Calculations with PET-OMAD-S in UPET were used to determine the pressure at which Sn4TeSeS2 (Pm) attains a lattice parameter c of 11.088 Å, within 0.020 Å. Only the settings 0, 1.5, 3 and 6 GPa are accessible in the present set of runs.

We started at 6 GPa, which gives 10.904 Å. At this stage the result was too low. It is known that pressure usually shortens the lattice parameters, so 3 GPa was chosen next, giving 11.088 Å. The result agrees with the target of 11.088 Å within the tolerance, so the search stopped here.